### Screening sheets that contain silicon for a target band gap

The aim is to find, among 8 sheets that contain silicon, one with a band gap of 0.347 eV within 0.040 eV. Candidates are calculated one by one using PBEsol+D3(BJ) in SIESTA. Each candidate's mean nearest-neighbour distance has already been calculated. The values are summarised in the table below.

| candidate | mean nearest-neighbour distance (Å) |
|---|---|
| Zn3SiPb2Cl18 | 2.395 |
| SiGeSn2Se2S6 | 2.429 |
| Cd3SiPb2Cl18 | 2.483 |
| SiGeSn2S8 | 2.403 |
| SiGeSn2Se4S4 | 2.456 |
| Hg3SiPb2Cl18 | 2.489 |
| SiGeSn2Se6S2 | 2.502 |
| Mg3SiPb2Cl18 | 2.426 |

Among sheets that contain silicon, a larger mean nearest-neighbour distance has mostly gone with a smaller band gap in earlier results. The search uses this to decide which candidate to try. For the first candidate, Zn3SiPb2Cl18, the result is 1.300 eV. The result lies above the target. We therefore move to a larger mean nearest-neighbour distance and try Cd3SiPb2Cl18 (2.483 Å), which gives 1.266 eV. As the value exceeds the target, a crystal with a larger mean nearest-neighbour distance is chosen next. This is SiGeSn2Se6S2, at 2.502 Å, and the result is 0.356 eV. The value is close enough to 0.347 eV, so this is the crystal required.